### Finding a target work function among films with (010) faces that contain silicon

The task is to find a crystal with a work function of 2.8 eV, within 0.1 eV. There are 12 films with (010) faces that contain silicon to choose from. We calculate them one by one with r2SCAN in the unnamed code. The table shows the mean nearest-neighbour distance for each candidate. These values come from earlier calculations.

```
candidate	crystal structure	film	mean nearest-neighbour distance (Å)
CoNi2IrSi4(010)	–	12 Å, Ir at the surface	2.269
HfCoNiSi2(010)	C2/m	7.4 Å	2.314
Co2PdPtSi4(010)	–	12 Å, Pd at the surface	2.284
Ba3Al2Si2(010)	–	10 Å, Ba at the surface	2.881
Ti2SiC(010)	Pmc2_1	4.7 Å	2.185
Pd2SiGe(010)	Pmc2_1	18.5 Å	2.446
TiSiGe(010)	–	9 Å, Ge at the surface	2.525
Ni2Pd4Si3(010)	Amm2	21.2 Å	2.353
Ti4PdSi2Ge(010)	–	7 Å, Pd at the surface	2.543
NiPdSiGe(010)	Pmc2_1	17.8 Å	2.354
Ti2TaNbSi4(010)	–	10 Å, Nb at the surface	2.461
NiPdSi2(010)	Pmc2_1	5.9 Å	2.328
```

Earlier results hold a useful hint for films with (010) faces that contain silicon. Those with a larger mean nearest-neighbour distance tend to have a smaller work function. So the mean nearest-neighbour distance guides the search.

1. The first candidate is Ti2SiC(010). Its work function comes out as 4.4 eV.
2. The result is too high. A crystal with a larger mean nearest-neighbour distance should help. We choose Ba3Al2Si2(010), at 2.881 Å, and get 2.8 eV.

It is within the tolerance, so the search ends with this crystal.